# Search over biaxial strain in the (010) plane for a chosen band gap of Zn3HgS4 (Pm)

The task is to find the biaxial strain in the (010) plane at which the band gap of Zn3HgS4 (Pm) reaches 1.37 eV, within 0.02 eV. Each run is an r2SCAN calculation in the unnamed plane-wave code. The workflow accepts 0, +1, +2 and +3 % as settings and no others.

The first run, at 0 %, gives 1.57 eV.

With the first run at an end of the range and its value too high, only one direction is left to explore. The workflow continues with +2 %: 1.36 eV.

This is within the tolerance of the target, and the search ends after two runs.

Exactly 1.37 eV would follow at about +1.90 %, by interpolation between the runs.